We determine the pressure at which the maximum zone-centre phonon frequency without LO shift of AlCo (CsCl type) reaches 366.13 cm⁻¹ to within 2.00 cm⁻¹, using PET-OMAD-S calculations performed with UPET. The set of settings at which runs were possible comprises 0, 3, 6, 9 and 12 GPa and no others.

A first calculation is made at 0 GPa, giving 335.52 cm⁻¹. A result that is too low at the outermost setting leaves only one direction open. The subsequent run therefore used 3 GPa, for which the value was 345.73 cm⁻¹. From a linear estimate through the last two points, the target is expected near 9.0 GPa. We therefore run at 9 GPa, the closest available setting, and obtain 365.26 cm⁻¹. The result agrees with the target of 366.13 cm⁻¹ within the tolerance, which concludes the search.

The runs described above are listed below in the order in which they were carried out.

| pressure (GPa) | max. phonon at Γ, no LO shift (cm⁻¹) |
|---|---|
| 0 | 335.52 |
| 3 | 345.73 |
| 9 | 365.26 |